Question: which of 12 crystals that contain germanium has a Debye temperature of 195 K, within 10 K? The Debye temperature is calculated for one candidate at a time, with SevenNet-l3i5 in SevenNet 0.13.0. Each candidate already has a calculated volume per atom. These are:

| candidate | volume per atom (Å³) |
|---|---|
| Na4SiGeO6 (Cm) | 13.85 |
| NiRu5Si3Ge3 (Imm2) | 13.18 |
| Si2Ge3Sn (Imm2) | 24.01 |
| GeSb2Te2Se2 (R-3m) | 27.89 |
| ZrHfSiGeO8 (I-4) | 10.36 |
| Mg2GeSnSe6 (R3) | 24.36 |
| Sc2SiGeO7 (Cm) | 12.32 |
| SiGeAs2O (Cc) | 21.00 |
| Ti4Ni4SiGe3 (Pm) | 13.83 |
| WSiGe (Cm) | 14.50 |
| Zn4Si3GeAs8 (C2) | 22.80 |
| In2CdGeO6 (R3) | 12.52 |

Earlier results for crystals that contain germanium show that those with a larger volume per atom mostly have a lower Debye temperature. This guides the choice.

1. For WSiGe, taken first, the Debye temperature is 396 K.
2. To bring the value down, Si2Ge3Sn is chosen (volume per atom 24.01 Å³, larger). Result: 294 K.
3. Since the value is too high, a crystal with a larger volume per atom is chosen next. This is GeSb2Te2Se2, with 27.89 Å³, and it gives 156 K.
4. The result lies below the target. The next candidate therefore has a smaller volume per atom: Mg2GeSnSe6, at 24.36 Å³, which gives 201 K.

Match found. The search ends with this crystal.